Suppose we need the density of SiO2 (Cc) to be 2.39 g/cm³, to within 0.01 g/cm³. At which strain along [010] under uniaxial stress does that happen? Calculations with non-SCC DFTB in DFTB+ can tell us. You cannot pick any value you like here. Runs are possible at -3.6, -2.4, -1.2 and 0 %, and at no other settings.

At -1.2 %, the first run comes out at 2.36 g/cm³.

So far the value is too low. Since stretching a crystal usually lowers its density, the next setting should lie on the side this points to, so we try -3.6 %. It gives 2.42 g/cm³.

From the last two runs, a linear estimate puts the target at roughly -2.4 %. We take -2.4 %, the nearest available setting, and obtain 2.39 g/cm³.

Here the result matches the target of 2.39 g/cm³ within the tolerance, and the search ends.